In this example we had 16 crystals that contain sulfur and wanted to find one with a density of 5.1 g/cm³, within 0.2 g/cm³. We calculated the density with PBEsol in GPAW 26.7.0, one candidate at a time. The table below lists the mean atomic mass of each candidate, which was already known before the search.

| candidate | structure | mean atomic mass (u) |
|---|---|---|
| Ge3SeS2 | I4/mmm | 60.16 |
| Mg2ScCuS4 | I-42m | 35.67 |
| Zn4SeS3 | P3m1 | 54.58 |
| AlGaTeS2 | P4_3 | 57.69 |
| Na3PSe2S2 | P2_1 | 40.25 |
| Ge4SnSe4S | C2/m | 75.72 |
| Cd4GeS6 | Cc | 64.97 |
| NaAuS | P6_3/mmc | 84.01 |
| Cd3TeSeS | Imm2 | 95.98 |
| HgPb2Te2S | P3m1 | 150.38 |
| Mg2AlCuS4 | I-42m | 33.42 |
| Li2MgSnSe2S2 | Pc | 47.37 |
| Zn6Te3Se2S | P3m1 | 80.42 |
| TlAg2PS4 | I-42m | 72.42 |
| Mn2HgS3 | P3m1 | 67.77 |
| Ge6Te5S | P1 | 92.15 |

Among crystals that contain sulfur, a higher mean atomic mass had mostly gone together with a higher density in earlier results. This pattern helped us decide which candidate to try.

The first candidate was Mg2ScCuS4, and its density came out as 2.8 g/cm³.

Too low. We moved to a crystal with a higher mean atomic mass and chose NaAuS, at 84.01 u. Its result was 6.8 g/cm³.

A straight line through the last two results put the target at a mean atomic mass of about 63.47 u. Of the candidates left, Cd4GeS6 came nearest (64.97 u), and it gave 4.7 g/cm³.

A straight line through the last two results gave about 68.60 u for the mean atomic mass we needed. The closest candidate still available was Mn2HgS3, at 67.77 u, and it gave 5.0 g/cm³.

Its result fell within the tolerance of the target, and we ended the search after four runs.